## A target density among crystals of space group P4/mmm

Which crystal, of 12 crystals of space group P4/mmm, reaches a density of 3.869 g/cm³, within 0.300 g/cm³? Candidates are calculated singly with PBE in the unnamed code.

The table lists the known mean atomic mass for each candidate.

```
candidate,mean atomic mass (u)
NbCl,64.18
Bi2Te5,150.85
YTaI6,128.91
ReB,98.51
CaF,29.54
Mg3TiN,26.96
HfN,96.25
ScGaTeSe2,80.04
In2S,87.23
HfTi2Ge3,82.02
SnS4,49.39
InCuO,64.79
```

The choice is guided by earlier results for crystals of space group P4/mmm: where the mean atomic mass is higher, the density is mostly higher as well.

The first candidate is Bi2Te5, with a density of 6.630 g/cm³. That is too high, so the next candidate has a lower mean atomic mass: YTaI6, at 128.91 u. It gives 4.362 g/cm³. The result exceeds the target, so a crystal with a lower mean atomic mass follows. ReB, with 98.51 u, gives 13.780 g/cm³. The result of ReB is further from the target, not closer. So more than the mean atomic mass is at work. The search goes on. Since the value is too high, CaF is tried next for its lower mean atomic mass of 29.54 u. It gives 1.417 g/cm³. A straight line through the last two results puts the target at a mean atomic mass of about 43.22 u. SnS4 comes nearest among those left, at 49.39 u, and gives 3.619 g/cm³. This crystal meets the target of 3.869 g/cm³, and the search ends after five runs.